I looked for a crystal among 10 crystals of space group Cm whose minimum optical phonon frequency is 25.8 cm⁻¹ to within 3.0 cm⁻¹, computing one at a time with PET-MAD-S 1.6 in UPET 0.3.1.

Each candidate's bulk modulus, from earlier calculations:

| candidate | bulk modulus (GPa) |
|---|---|
| PtGe4Te3Se2 | 49 |
| Li4Cu3Au3Ge2 | 78 |
| HfTiCN | 229 |
| Ga2In3As2P3 | 64 |
| Hf3W4Si5 | 162 |
| In7AsP6 | 63 |
| AlGa2AsP2 | 74 |
| MgCd2HgSe4 | 47 |
| Zn2CdHgS4 | 63 |
| YGa2N3 | 142 |

Among crystals of space group Cm, those with a higher bulk modulus have mostly had a higher minimum optical phonon frequency in earlier results. That guides which candidate to try. The first candidate is HfTiCN, with a minimum optical phonon frequency of 137.6 cm⁻¹. Too high. A lower bulk modulus should help, so MgCd2HgSe4 (47 GPa) comes next and yields 25.6 cm⁻¹. So this one matches 25.8 cm⁻¹, and the search ends here.